## Target Debye temperature: a search over crystals of space group R3

Calculations with rigid-ion Morse in LAMMPS 22 Jul 2025 are run on 13 crystals of space group R3, one after the other, until one has a Debye temperature of 497.50 K within 10.00 K.

The following table gives the mean nearest-neighbour distance of every candidate. The values come from earlier calculations.

| candidate | mean nearest-neighbour distance (Å) |
|---|---|
| AlFe3O6 | 1.871 |
| MgZnGe2O6 | 1.876 |
| Cr3FeO6 | 1.933 |
| LiAlSn2O6 | 1.967 |
| ZrMn2GeO6 | 1.968 |
| ZrTiMn2O6 | 2.004 |
| CaMgSn2O6 | 2.055 |
| MgTi2NiO6 | 1.927 |
| Zn4SiGeSn2O12 | 1.914 |
| Zn4SiGe3O12 | 1.864 |
| Sc3AlO6 | 1.996 |
| BaZrFe2O6 | 2.049 |
| MnCoSn2O6 | 2.034 |

Among crystals of space group R3, earlier results link a larger mean nearest-neighbour distance to a lower Debye temperature in most cases. We use this to choose. The first candidate is MgZnGe2O6. Its Debye temperature comes out at 621.47 K. To bring the value down, a crystal with a larger mean nearest-neighbour distance is chosen. This is LiAlSn2O6 (1.967 Å), which gives 538.62 K. Linear estimate: a mean nearest-neighbour distance of about 2.012 Å. Nearest candidate left: ZrTiMn2O6, with 2.004 Å. Result: 541.07 K. ZrTiMn2O6 did not follow the expected trend. Its result moved away from the target, so the mean nearest-neighbour distance does not explain everything. The search continues. To bring the value down, a crystal with a larger mean nearest-neighbour distance is chosen. This is MnCoSn2O6 (2.034 Å), which gives 556.37 K. Contrary to the rule of thumb, the result for MnCoSn2O6 moved away from the target. The mean nearest-neighbour distance is not the only factor here. We go on. To bring the value down, a crystal with a larger mean nearest-neighbour distance is chosen. This is CaMgSn2O6 (2.055 Å), which gives 504.37 K. That is within the tolerance, so this crystal is the one sought. The search took five runs.